Which of 10 crystals that contain nitrogen reaches a minimum direct gap of 0.70 eV, within 0.10 eV? Candidates are calculated one after another with WC in Quantum ESPRESSO. The calculations used structures previously relaxed with PBEsol. Mean atomic mass is already known for each candidate:

| candidate | mean atomic mass (u) |
|---|---|
| MgSiN2 (Pna2_1) | 20.10 |
| Y2AlInN4 (P3m1) | 46.96 |
| YScInN3 (Imm2) | 48.45 |
| Al2BN3 (Immm) | 17.80 |
| Y2Sc2GaN5 (R3m) | 40.75 |
| YSc5GaN7 (Cm) | 34.39 |
| Bi4INO4 (C2/m) | 104.08 |
| Ca2MgZnI2N2 (Cmm2) | 56.46 |
| Mg4SbNCl2 (I-4m2) | 37.99 |
| Ga2CdGeN4 (I-4) | 47.56 |

In earlier results for crystals that contain nitrogen, the mean atomic mass and the minimum direct gap mostly move in opposite directions. A candidate with a higher mean atomic mass is therefore expected to have a smaller minimum direct gap.

The first candidate is Al2BN3, with a minimum direct gap of 3.58 eV. YScInN3 follows, chosen for its higher mean atomic mass of 48.45 u. Result: 1.46 eV. A straight line through the last two results puts the target at a mean atomic mass of about 59.44 u. Closest among those left is Ca2MgZnI2N2 (56.46 u), which gives 0.65 eV. The result lies within the tolerance, so the search stops at this crystal.